Determination of the pressure that yields a prescribed elastic constant C33 in ZnO (wurtzite)

For ZnO (wurtzite), the pressure giving an elastic constant C33 of 259 GPa within 2 GPa is searched for, using PET-OMAD-S as implemented in UPET. The settings considered here are restricted to 0, 4, 8 and 12 GPa.

At 8 GPa, a value of 246 GPa is obtained.
Since the value is too low and the direction of change is not yet known, a second calculation is carried out at 12 GPa, yielding 258 GPa.
The result is therefore sufficiently close to the target of 259 GPa, and no further runs were needed.